Finding a target elastic constant C44 among crystals that contain tantalum

You wanted to know which of the 12 crystals that contain tantalum has an elastic constant C44 of 187.3 GPa, within 5.0 GPa. Since the elastic constant C44 has to be calculated for one candidate at a time, I ran them one after another with PET-OMat-S in UPET.

The table below lists the formation energy of each candidate, taken from earlier calculations.

\begin{tabular}{lr}
\hline
candidate & formation energy (eV/atom) \\
\hline
Ta3Cu (Cu3Au type) & 0.13 \\
HfTaVC3 (P-3m1) & -0.69 \\
TaV2C3 (P-62c) & -0.21 \\
Ta2NiRuSi2 (R-3m) & -0.11 \\
TaNbPt6 (P4/mmm) & -0.56 \\
Ti2TaRu4W (P4/mmm) & -0.35 \\
Ta2NbN3 (P-6) & -1.14 \\
TiTaRe2 (P4mm) & -0.22 \\
Ta2CrN3 (P-6) & -0.77 \\
Ta2WMo3C3N3 (P31m) & -0.35 \\
TaVIr2 (P4/mmm) & -0.55 \\
TaPd3 (Cu3Au type) & -0.33 \\
\hline
\end{tabular}

For crystals that contain tantalum, earlier results show the formation energy and elastic constant C44 mostly move in opposite directions: where the formation energy is higher, the elastic constant C44 is mostly lower. That guided the choice. The search began with TaV2C3, at 110.6 GPa. That is too low, so next I took a crystal with a lower formation energy: Ta2CrN3, whose formation energy is −0.77 eV/atom. It gave 124.9 GPa. Being too low, the result pointed to a crystal with a lower formation energy. That was Ta2NbN3, at −1.14 eV/atom, with a result of 188.4 GPa. That makes this crystal the one being looked for, and the search stops here.